Lattice parameter c of Al3In3Sb3As2P (Cm) as a function of pressure: locating a target value

This section determines, by PBE calculations in CP2K 2026.2, the pressure that brings the lattice parameter c of Al3In3Sb3As2P (Cm) to 10.2688 Å with a tolerance of 0.0060 Å. Only the settings 0, 0.5, 1, 1.5 and 2 GPa are available for these runs.

At 0 GPa, the starting point, the result is 10.3684 Å. It is known that pressure usually shortens the lattice parameters. With the present value too high, the search therefore moves to 0.5 GPa, which returns 10.3342 Å.

The last two points, joined by a straight line, meet the target at around 1.46 GPa. Taking the nearest available setting, 1.5 GPa, the result is 10.2693 Å. With this the target of 10.2688 Å is met to within tolerance, and no further runs are needed.